To find out which biaxial strain in the (001) plane gives Ba4Ti5PbO15 (P4/mmm) a mean nearest-neighbour distance of 2.154 Å, within 0.001 Å, we carry out a series of PET-MAD-S 1.6 calculations in UPET 0.3.1. Calculations are available only at the following settings: 0, +0.75, +1.5 and +2.25 %.

We begin at +2.25 % and obtain 2.160 Å. The value so far is too high. Since stretching a crystal usually moves its atoms apart, the next setting to try is +1.5 %, which gives 2.157 Å. Following a straight line through the previous two results leads to about +0.75 %, so the next run is at +0.75 %. It gives 2.154 Å. With that, the target is met within the tolerance, and the search ends.